We looked for a Young's modulus of 64 GPa, within 5 GPa, among 11 crystals that contain lead. One candidate at a time was calculated with SevenNet-l3i5 in SevenNet.

Previous calculations give the formation energy of all candidates. They are summarised in the table that follows.

```
candidate    structure  formation energy (eV/atom)
SrZr2PbO6         Pmm2                     -2.8146
Pb3SeS2         I4/mmm                     -0.5454
LaRu3Pb2        P6/mmm                      0.1922
MnAlPb          P4/nmm                      0.0622
Al2SnPbO6        P-3m1                     -1.9356
Li4In2SnPb        R-3m                     -0.3037
NbSnPb2O6       P4/mmm                     -1.6413
CaPb3       Cu3Au type                     -0.3223
Pb7Se2S5          C2/m                     -0.5465
BaTiSnPbO6        Aem2                     -2.2158
Ba2TiPbO6         Amm2                     -2.3917
```

Earlier results for crystals that contain lead show that those with a higher formation energy mostly have a lower Young's modulus. This trend guides the choice of candidates.

1. We started with Pb3SeS2, which gave 50 GPa.
2. The last result fell short of the target. We therefore moved to a lower formation energy and calculated Pb7Se2S5 (-0.5465 eV/atom), obtaining 61 GPa.

It is therefore the crystal that was looked for. The search required two runs.